## Determination of the biaxial strain in the (001) plane at which MnWMoB2 (Cmmm) attains a given density

Calculations with PET-OMat-S in UPET 0.3.1 are used to determine the biaxial strain in the (001) plane at which the density of MnWMoB2 (Cmmm) equals 11.403 g/cm³, within 0.010 g/cm³. Only a limited set of settings is available for the calculations, namely -2.25, -1.5, -0.75 and 0 %.

The first run, at 0 %, gives 11.186 g/cm³. It is known that stretching a crystal usually lowers its density. With the current value too low, the setting is therefore moved to -0.75 %, and 11.266 g/cm³ is obtained. The linear estimate from the last two runs is about -2.03 %. Since -2.25 % is the nearest available setting, it is chosen, and it gives 11.399 g/cm³. The required value, 11.403 g/cm³, is reproduced within the tolerance, and the search is concluded.